We want to find the pressure at which the mean nearest-neighbour distance of ScCuS2 (P3m1) reaches 2.3444 Å, within 0.0030 Å. We answer this with calculations using PBE in SIESTA 5.4.2. Only the following settings are possible for the runs: 0, 1.5, 3 and 6 GPa.

The first run is at 6 GPa. It gives 2.3195 Å. The result was too low, so the setting had to change. From physics, pressure usually brings the atoms closer together. This points to 3 GPa, which gave 2.3435 Å. This is within the tolerance of the target, so the search ends.